Exercise: choosing from crystals that contain silicon by minimum direct gap

We searched among 13 crystals that contain silicon for one with a minimum direct gap of 0.395 eV, within 0.050 eV, calculating the minimum direct gap of one candidate at a time with GFN1-xTB in tblite 0.8.0. Each candidate's mean nearest-neighbour distance had been calculated earlier. The values were as follows.

<table>
<tr><th>candidate</th><th>structure</th><th>mean nearest-neighbour distance (Å)</th></tr>
<tr><td>Si4Ge5Pb</td><td>I-4m2</td><td>2.499</td></tr>
<tr><td>Si5Ge6Sn</td><td>Pm</td><td>2.463</td></tr>
<tr><td>Si3Ge</td><td>R3m</td><td>2.433</td></tr>
<tr><td>HfSi4C5</td><td>Cm</td><td>1.944</td></tr>
<tr><td>HfTiSi8C10</td><td>Cm</td><td>1.929</td></tr>
<tr><td>Si3Ge13</td><td>Cm</td><td>2.489</td></tr>
<tr><td>Si9Ge5</td><td>C2</td><td>2.440</td></tr>
<tr><td>HfSi2N4</td><td>R3m</td><td>1.896</td></tr>
<tr><td>HfSi7C8</td><td>P3m1</td><td>1.949</td></tr>
<tr><td>Si2Ge</td><td>I-4m2</td><td>2.445</td></tr>
<tr><td>Si2Ge</td><td>C2/c</td><td>2.433</td></tr>
<tr><td>Si2PbN4</td><td>Cc</td><td>1.798</td></tr>
<tr><td>SiC</td><td>P6_3/mmc</td><td>1.834</td></tr>
</table>

For crystals that contain silicon, earlier results indicated that a larger mean nearest-neighbour distance mostly went with a smaller minimum direct gap. We used this to choose among the candidates. The first candidate was HfTiSi8C10, whose minimum direct gap came out as 0.791 eV. The last value exceeded the target, so HfSi7C8, with its larger mean nearest-neighbour distance of 1.949 Å, was calculated next, giving 1.371 eV. Contrary to the rule of thumb, the value for HfSi7C8 lay further from the target, which showed that mean nearest-neighbour distance alone did not decide the outcome. We continued. Since the last result was too high, a candidate with a larger mean nearest-neighbour distance was taken. For Si4Ge5Pb (2.499 Å), 0.252 eV was obtained. Since the value was below the target, the search moved to a smaller mean nearest-neighbour distance with Si3Ge, at 2.433 Å, which gave 0.970 eV. The linear estimate from the last two runs was a mean nearest-neighbour distance of about 2.486 Å. Among the crystals left, Si3Ge13, at 2.489 Å, was nearest, and its calculation gave 0.322 eV. According to a straight line through the two latest points, the target corresponded to a mean nearest-neighbour distance near 2.483 Å. We chose Si5Ge6Sn, whose mean nearest-neighbour distance of 2.463 Å came closest, and obtained 0.379 eV. With the value inside the tolerance around the target of 0.395 eV, this crystal was the answer, found after six runs.